Search over biaxial strain in the (0001) plane for a target net spin moment per atom of CrFeNi2P2 (P-62m)

Calculations with PBE in VASP were used to find at which biaxial strain in the (0001) plane the net spin moment per atom of CrFeNi2P2 (P-62m) came to 0.438 μB, within 0.010 μB. Runs were possible only at -3, -1.5, 0, +1.5 and +3 %.

A first run was made at 0 %, giving 0.547 μB. The result lay above the target, and a second point was needed to find the direction. At +1.5 % the value was 0.623 μB.

From the last two runs, a linear estimate placed the target near -2.2 %. The closest setting that could be used was -1.5 %, where the value was 0.432 μB. Since this lay within the tolerance, the search was complete.